To see at which pressure MgZnO2 (P3m1) attains a band gap of 2.17 eV, within 0.01 eV, we run a sequence of calculations with PBEsol+U in Quantum ESPRESSO. We should keep in mind that runs can only be made at the following settings: 0, 1.5, 3 and 6 GPa.

We begin at 0 GPa and obtain 2.14 eV.

The first run used a setting at one end of the available range, and its value came out too low. Only settings on one side remain, so the next run uses 1.5 GPa. It gives 2.18 eV. This result is within the tolerance, so the search is finished.